I wanted to find, among 11 crystals of three elements, one with a maximum atomic spin moment of 2.6 μB give or take 0.2 μB. Each candidate was calculated in turn with PBE+U in VASP. Earlier calculations give the volume per atom of each candidate, listed in the table below.

| candidate | volume per atom (Å³) |
|---|---|
| EuY2O4 (spinel) | 16.9 |
| Cr2SnO5 (Cmc2_1) | 13.5 |
| Cr6Cd4O13 (I-43m) | 16.4 |
| K2Co6O7 (Pnnm) | 13.5 |
| Ta2Co3O8 (P-1) | 11.4 |
| Na5Mn6O12 (P1) | 11.6 |
| Li2Fe2F7 (Imm2) | 12.9 |
| Eu7TaSi4 (Pmn2_1) | 28.8 |
| EuIrP (P2_13) | 21.2 |
| GdIr4Sn12 (Im-3) | 25.1 |
| NaFe11O17 (Cm) | 12.9 |

I chose the next candidate using a trend from earlier results: for crystals of three elements, a larger volume per atom mostly means a larger maximum atomic spin moment. I started with NaFe11O17, which gives 4.3 μB. This is too high, so a crystal with a smaller volume per atom is next: Ta2Co3O8, with 11.4 Å³. It gives 2.7 μB. This is the one, and the search ends here.